## Screening crystals of four elements for a given effective electron mass

An effective electron mass of 1.777 mₑ, within 0.040 mₑ, is the target. The 12 candidates are crystals of four elements, and each is calculated individually with PBEsol in SIESTA.

Earlier calculations provide the minimum direct gap of the candidates. The following table summarises them.

| candidate | structure | minimum direct gap (eV) |
|---|---|---|
| HfGe2SnO8 | Cmm2 | 1.579 |
| BaNa4S2Br2 | P4/mmm | 2.217 |
| ZnCdW2O8 | P2 | 2.890 |
| Mg2Zn3Te3Se2 | R3m | 0.767 |
| RbLaAsCl | R3m | 1.762 |
| Mg2HgTe2Se | Imm2 | 1.159 |
| Li16Sb2N8O | R-3 | 2.429 |
| HfSi2GeO8 | I-4 | 2.325 |
| CsTlSn2Cl6 | P4/mmm | 0.551 |
| Hf2SiSnO8 | Imm2 | 2.347 |
| NaMg2AlSe4 | I-42m | 2.435 |
| Ca2ZrHfO6 | P4/mmm | 3.664 |

Earlier results for crystals of four elements point to a relation between minimum direct gap and effective electron mass. A larger minimum direct gap mostly comes with a larger effective electron mass. The search is guided by this relation.

Beginning with Hf2SiSnO8, the calculated effective electron mass is 0.369 mₑ. Being below the target, this calls for a candidate with a larger minimum direct gap. ZnCdW2O8, at 2.890 eV, gives 1.790 mₑ. With this result, the target of 1.777 mₑ is met within the tolerance. The crystal sought has thus been found.